Calculations with PET-MAD-S 1.6 in UPET are used to find the pressure at which ReB2 (P6_3/mmc) has a lattice parameter a of 2.839 Å, within 0.003 Å. Calculations can be performed at 0, 4, 8, 12 and 16 GPa only.

At 8 GPa, the first run yields 2.868 Å. The current value is too high. Since pressure usually shortens the lattice parameters, the next run uses 12 GPa, which gives 2.852 Å. From the last two runs, a linear estimate places the target at about 15.2 GPa. At 16 GPa, the nearest setting available, the result is 2.838 Å. That lies within the tolerance, which ends the search.